Strain along [100] under uniaxial stress required for a target transverse strain in WMoN2 (Pmm2)

A target transverse strain of −0.339 %, with a tolerance of 0.030 %, is set for WMoN2 (Pmm2). The required strain along [100] under uniaxial stress is located by calculations with PBE in VASP. No settings other than -1.5, -0.75, +0.75 and +1.5 % can be used for runs.

The search is started at −1.5 %, where 0.351 % is obtained. Because a crystal that is stretched in one direction usually shrinks across it, and the value so far is too high, the search was moved to +0.75 %. A value of −0.172 % was found.

A linear estimate from the last two runs places the target at about +1.47 %. The run is made at +1.5 %, the nearest available setting, and gives −0.346 %. The target of −0.339 % is thereby met within the tolerance. No further runs are needed.